We look among 10 crystals of space group C2/m for one with a Young's modulus of 23 GPa, within 4 GPa. The candidates are calculated one after the other with MACE-MPA-0+D3(BJ), using MACE. Previous calculations provide the volume per atom of each candidate, and the table below gathers them together.

| candidate | volume per atom (Å³) |
|---|---|
| CaMg2Hg3O6 | 14.660 |
| AlGaS3 | 18.782 |
| LiBiI4 | 36.586 |
| MgZn6O7 | 9.875 |
| LiBiBr4 | 29.858 |
| Cs2PbSe3 | 39.955 |
| GaIn3Cu4O8 | 13.320 |
| LuScO3 | 12.015 |
| Hf2PtS6 | 20.378 |
| Ti2Sn3S10 | 20.637 |

Among crystals of space group C2/m, a larger volume per atom has mostly gone together with a lower Young's modulus in earlier results, and this is used to choose among the candidates. For the first candidate, AlGaS3, the Young's modulus comes out at 103 GPa. The result is above the target. We therefore move to a larger volume per atom and take LiBiI4 (36.586 Å³), which gives 21 GPa. This crystal is therefore the one we were looking for, and no further candidates need checking.